Choosing among crystals that contain titanium by density

Among 11 crystals that contain titanium, which one has a density of 2.9 g/cm³, to within 0.2 g/cm³? Each candidate is calculated in turn with MS0, using VASP.

The following table gives the known mean atomic mass for each candidate.

```
candidate     structure  mean atomic mass (u)
TiSnO4            I-4m2                  38.4
Ti4CN3             Cmmm                  30.7
ZrTiGe           P4/nmm                  70.6
TiAu          CsCl type                 122.4
Ti2N2O           Cmc2_1                  27.9
HfTiGe           P4/nmm                  99.7
TiMo3             Fm-3m                  83.9
TiRu          CsCl type                  74.5
TiInAu     half-Heusler                 119.9
HfTiSe4            P2_1                  90.4
TiSe2            P2_1/c                  68.6
```

Among crystals that contain titanium, a higher mean atomic mass has mostly gone with a higher density in earlier results. This helps us decide which candidate to try. First, ZrTiGe is calculated, giving a density of 6.4 g/cm³. Since the value is too high, we try Ti2N2O, whose mean atomic mass is lower at 27.9 u. The result is 2.8 g/cm³. That matches the target of 2.9 g/cm³ within the tolerance, and the search is complete after two runs.